At what biaxial strain in the (0001) plane does the density of SnS2 (CdI2 type) reach 4.618 g/cm³, within 0.006 g/cm³? Calculations with PBE+D3(BJ) in SIESTA were used to find out. Calculations are available only at the following settings: -2.4, -1.6, -0.8 and 0 %.

Starting from 0 %, the first result is 4.544 g/cm³.

The value so far is too low. Since stretching a crystal usually lowers its density, the next setting to try is -0.8 %, which gives 4.574 g/cm³.

A straight line through the last two runs reaches the target at about -1.97 %. The nearest available setting is -1.6 %, which gives 4.615 g/cm³.

That meets the target within the tolerance, which ends the search after three runs.